**Tuning the Debye temperature of LiH (rock salt) by share of Li replaced by Na**

Task: find the share of Li replaced by Na at which LiH (rock salt) has a Debye temperature of 1188.48 K (tolerance 30.00 K). Method: PBEsol, in Quantum ESPRESSO. Only the settings 0, 25, 75 and 100 % are available for calculation.

First result, at 75 %, is 587.92 K. The result falls short of the target. To find the direction, a second run is made at 100 %, giving 512.19 K.

The last step went the wrong way, so 0 %, on the other side, is next. It gives 1190.40 K. The result lies within the tolerance around the target 1188.48 K. The search stops after three runs.